Adjusting biaxial strain in the (0001) plane to reach a set strain normal to the plane in CrFe3O6 (R3)

The aim was to find the biaxial strain in the (0001) plane at which the strain normal to the plane of CrFe3O6 (R3) reached -0.80 %, within 0.20 %. Calculations with PBE in Quantum ESPRESSO were used to answer this. Only the settings -2, -1, +1 and +2 % were available for the runs.

The first run, at -1 %, gave 0.91 %. Because a crystal that is stretched in a plane usually gets thinner across it, a result that was too high indicated which side to search next. The workflow ran +2 % and obtained -1.80 %. Following a straight line through the last two points, the target was expected at about +0.9 %. The next run, at +1 %, gave -0.90 %. This value was accepted as within the tolerance, which ended the search.